My aim in this section is to find the strain along [1-100] under uniaxial stress at which AlB5N6 (P3m1) attains a uniaxial stress of -7.6 GPa, to within 1.0 GPa. The calculations were done with PBE, using VASP 6.6.1. Calculations are available only at the following settings: -2, -1, +1 and +2 %.

A first calculation at +2 % yields 12.8 GPa. It is known that more stretching needs more tensile stress. With the current value too high, this points me towards +1 %, where the result is 6.6 GPa. A straight line through the last two runs reaches the target at about -1.3 %. The nearest available setting is -1 %, and there I obtain -7.0 GPa. That is close enough to -7.6 GPa, and the search is complete.